Which of 14 crystals of space group Cccm has a density of 8.079 g/cm³, within 0.200 g/cm³? The density is calculated for one candidate at a time, with PET-OMat-S in UPET 0.3.1. The table below lists the candidates together with their mean atomic mass, which is already known.

| candidate | mean atomic mass (u) |
|---|---|
| SrGa2S4 | 51 |
| ScGeBiTe4 | 120 |
| Hf4CN2 | 108 |
| ZnGa2S4 | 48 |
| BeS2 | 24 |
| Al4AgAu | 69 |
| SrAl3Ga | 48 |
| SrIn2S4 | 64 |
| Nb | 93 |
| BaGa2Te4 | 112 |
| Al4AuPt | 83 |
| MgGa2S4 | 42 |
| CaGa2S4 | 44 |
| Ga2CdS4 | 54 |

Among crystals of space group Cccm, a higher mean atomic mass has mostly been found together with a higher density in earlier results. The search makes use of this.

1. Starting with BeS2, the density is found to be 1.922 g/cm³.
2. The result falls short of the target. The next candidate therefore has a higher mean atomic mass: Nb (93 u), which gives 8.222 g/cm³.

This agrees with the target of 8.079 g/cm³ within the tolerance, which identifies the crystal sought after two runs.